The question here is what strain along [0001] under uniaxial stress brings the mean nearest-neighbour distance of HfTi3AlN3 (P-3m1) to 2.2185 Å, within 0.0004 Å. Runs with PBE in SIESTA are used to find it. Calculations exist at -1, -0.5, 0, +0.5 and +1 %. Settings in between were not run.

The first run, at 0 %, gives 2.2209 Å. So far the value is too high. It is known that stretching a crystal usually moves its atoms apart. This points to -0.5 % as the next setting, and the run there gives 2.2188 Å. This is within the tolerance, and the search ends after two runs.